### Screening crystals of space group P31m for a wanted band gap

This search goes through 13 crystals of space group P31m to find one with a band gap of 1.26 eV, within 0.10 eV. The band gap is calculated for one candidate at a time, using PBEsol in the unnamed code. For each candidate, the formation energy is already known from earlier calculations:

| candidate | formation energy (eV/atom) |
|---|---|
| In6SbAs2P3 | -0.1526 |
| Hf5NbC3 | -0.6461 |
| In6PN5 | 0.0216 |
| Mg5CdTe6 | -0.7510 |
| B6PN5 | -0.8682 |
| In6SbAs3P2 | -0.1645 |
| Pb6Te3SeS2 | -0.2717 |
| NbV5C3 | -0.5041 |
| Mg2ZnCd3Te6 | -0.5244 |
| Ga6PN5 | -0.4531 |
| Al3In3Sb2As3P | -0.2274 |
| Al6PN5 | -1.2080 |
| Al2Ga3InAs6 | -0.3218 |

For crystals of space group P31m, earlier results suggest that the formation energy and the band gap tend to move in opposite directions: a higher formation energy mostly means a smaller band gap. That guides which candidate to try. We start with Al3In3Sb2As3P, which gives 0.43 eV. To bring the value up, we choose a crystal with a lower formation energy, namely Ga6PN5 (-0.4531 eV/atom). The result is 1.30 eV. The result falls inside the tolerance, so this crystal is the one we were after.